The candidates are 14 crystals that contain iridium, and the target is an elastic constant C44 of 63 GPa, within 4 GPa. Calculations with PET-OMat-S in UPET 0.3.1 treat them one at a time. For each candidate, the volume per atom is known from earlier calculations and appears in the following table.

| candidate | structure | volume per atom (Å³) |
|---|---|---|
| FeIr3Sn4 | R3 | 17.483 |
| NaIrS2 | P-3m1 | 18.425 |
| Nb3Ir | Pm-3n | 17.334 |
| Al3CoIr4 | P3m1 | 13.939 |
| Al3CoPtIr | P4mm | 13.389 |
| TlIr2Pb2 | P-3m1 | 22.604 |
| Pt2RhIr | P3m1 | 14.984 |
| Ni2PtIrSi2 | P3m1 | 13.424 |
| Cu2Ir | CdI2 type | 12.988 |
| CuPtIr | P3m1 | 14.131 |
| Mn6PtIr | P-6m2 | 11.736 |
| Ag2PtIr | P4/mmm | 16.291 |
| AlCuIr | P3m1 | 13.865 |
| Mn2Ni3Ir3 | P4mm | 12.691 |

The choice is guided by earlier results for crystals that contain iridium: in these, a larger volume per atom mostly comes with a lower elastic constant C44. First, AlCuIr is calculated, giving an elastic constant C44 of 52 GPa. Since the result falls short of the target, the next choice is Cu2Ir, whose volume per atom of 12.988 Å³ is smaller. It yields 61 GPa. This is the crystal that matches 63 GPa, found after two runs.